# Finding the pressure at which TiWO5 (I4mm) reaches a target lattice parameter a

For TiWO5 (I4mm), the pressure is varied until the lattice parameter a comes to 5.153 Å, within 0.001 Å. The calculations use vdW-DF-cx in SIESTA 5.4.2. Calculations are limited to 0, 1.5, 3 and 6 GPa.

A first calculation at 0 GPa yields 5.166 Å. The result so far is too high, and pressure usually shortens the lattice parameters. This points to 3 GPa. Result: 5.153 Å. This is within the tolerance, and the search ends after two runs.